Matching a wanted bulk modulus within a set of crystals of space group Imm2 that contain phosphorus

The target is a bulk modulus of 55.10 GPa, within 2.00 GPa. There are 14 crystals of space group Imm2 that contain phosphorus to choose from. Each is calculated in turn with PET-MAD-S 1.6 in UPET. Earlier calculations give the formation energy of each candidate. The table lists these values.

| candidate | formation energy (eV/atom) |
|---|---|
| Al5Sb4P | -0.32 |
| GaB2P3 | -0.36 |
| Al3AsP2 | -0.69 |
| Al5As2P3 | -0.68 |
| Al3SbAsP | -0.49 |
| Al3Ga2As2P3 | -0.60 |
| In3AsP2 | -0.38 |
| Al2GaBi2P | -0.14 |
| Al3P2N | -0.85 |
| Ga5Sb2As2P | -0.34 |
| Al3As2P | -0.65 |
| In5AsP4 | -0.37 |
| Al2In6Sb2As5P | -0.36 |
| Al2GaP3 | -0.66 |

Earlier results for crystals of space group Imm2 that contain phosphorus show a trend. Those with a higher formation energy mostly have a lower bulk modulus. We use this to guide the choice.

We start with Al3P2N, which gives 110.15 GPa.

The result is above the target. The next choice is GaB2P3, with a higher formation energy of -0.36 eV/atom. It gives 130.83 GPa.

The result for GaB2P3 moved away from the target, against the rule of thumb. So the formation energy is not all that counts. The search goes on. Since the value is too high, we move to a higher formation energy. The candidate is Al2GaBi2P (-0.14 eV/atom), which gives 51.11 GPa.

Too low. A crystal with a lower formation energy is next. Al5Sb4P has -0.32 eV/atom and gives 54.95 GPa.

This crystal meets the target. The search took four runs.